## Picking from crystals that contain tin by effective electron mass

Candidates are 11 crystals that contain tin. Want effective electron mass at 0.477 mₑ, within 0.010 mₑ. rSCAN in VASP, one at a time. Relaxation was done separately, with PBE. Minimum direct gap of the candidates, from earlier calculations:

```
candidate            structure  minimum direct gap (eV)
HfGeSn2O8                   Cm                     2.79
SnPbO3        cubic perovskite                     2.80
Ge2SnTe2Se                P3m1                     0.66
Ge5SnN8                     Pm                     1.78
Pt2Sn2SeS7                  Cm                     1.34
ZrHf2SnO8                 Pmm2                     2.91
SiGeSnN4                    Pm                     1.94
SnSiO4                   F-43m                     3.42
SiGe3SnPbN8                 Pm                     0.96
Si4GeSnN8                  R3m                     2.70
BaSr2Ti2SnO9              P3m1                     2.88
```

We pick using a trend seen before in crystals that contain tin. Those with a larger minimum direct gap mostly have a larger effective electron mass. The trend is not assumed beyond crystals that contain tin.

First candidate: SnPbO3. Effective electron mass: 0.251 mₑ. Too low a result points to a larger minimum direct gap, and SnSiO4, at 3.42 eV, is calculated next, yielding 0.488 mₑ. The value is too high. With a smaller minimum direct gap of 2.91 eV, ZrHf2SnO8 is next and gives 0.474 mₑ. This is the crystal we were looking for. The search ends.